The question here is what share of Li replaced by Mg brings the shear modulus of Li (bcc) to 18.4 GPa, to within 0.3 GPa. Calculations with PBEsol in VASP answer it. The settings we could run are 0, 25, 50 and 75 %. Nothing in between was computed.

At 0 % the result is 4.2 GPa.

The value from the first run is too low, and that run used the end setting of the range. So the only settings worth trying are on the opposite side. With 50 % the result is 17.6 GPa.

Still short of the target in the right direction, so I continued to 75 % and got 18.3 GPa.

Close enough to the target of 18.4 GPa. Done after three runs.